## Selection among crystals that contain indium by elastic constant C12

Among 13 crystals that contain indium we look for a crystal whose elastic constant C12 is 58 GPa to within 1 GPa. Each candidate is calculated separately with r2SCAN+rVV10, using VASP 6.6.1.

Earlier calculations give the following values of volume per atom for the candidates.

```
candidate   structure  volume per atom (Å³)
Lu2MgIn       Heusler                 24.42
La3InO          Pm-3m                 25.97
InAs             Pa-3                 25.77
LaIn        CsCl type                 30.56
GaIn3P4         P-43m                 24.04
In2O            Pn-3m                 20.95
Y3InO           Pm-3m                 21.52
InBSbP            R3m                 21.73
ScIn3      Cu3Au type                 22.43
InP          wurtzite                 25.48
GaInN2           R-3m                 10.96
InGeTe3         P-31m                 32.00
InAs         wurtzite                 28.18
```

For crystals that contain indium, earlier results suggest that a larger volume per atom usually comes with a lower elastic constant C12, so the choice follows that trend.

For GaInN2, chosen first, the result is 159 GPa. This is too high, so a crystal with a larger volume per atom is taken next: InAs (wurtzite), with 28.18 Å³. It gives 45 GPa. Joining the last two results by a straight line gives a volume per atom of about 26.22 Å³ for the target. Among those left, La3InO is closest, at 25.97 Å³, and it gives 42 GPa. The rule of thumb fails for La3InO, whose result moved away from the target. The volume per atom is a guide, not a complete description, and further candidates are needed. A candidate with a smaller volume per atom should bring the value up. The next one is GaIn3P4, whose volume per atom is 24.04 Å³, and it gives 57 GPa. This matches the target of 58 GPa within the tolerance. The crystal sought has been found.